**Worked example: choosing from crystals of space group P4/nmm by bulk modulus**

Here we search 10 crystals of space group P4/nmm for a bulk modulus of 256.28 GPa, allowing 7.00 GPa either way. Every calculation is a PBE run in VASP 6.6.1, made for one candidate before moving on. The following table lists the volume per atom of the candidates, as found in earlier calculations.

```
candidate  volume per atom (Å³)
LaHS                      18.15
LaOF                      16.34
BaZnSbF                   24.70
TaAsO5                    13.25
SrTiN2                    14.74
WSiAs                     15.70
InAlN2                    10.99
TaNbN                     13.25
MoO3                      14.75
HfTiN2                    10.78
```

Among crystals of space group P4/nmm, a larger volume per atom has mostly gone with a lower bulk modulus in earlier results, and this guides which candidate to try. Take BaZnSbF first. Its calculated bulk modulus is 41.49 GPa. To bring the value up, we move to TaAsO5, whose volume per atom of 13.25 Å³ is smaller. Its result is 120.60 GPa. The target has not been reached, and so the next choice is HfTiN2, with a smaller volume per atom (10.78 Å³). This gives 257.38 GPa. With this result we have found the crystal sought, and the search ends.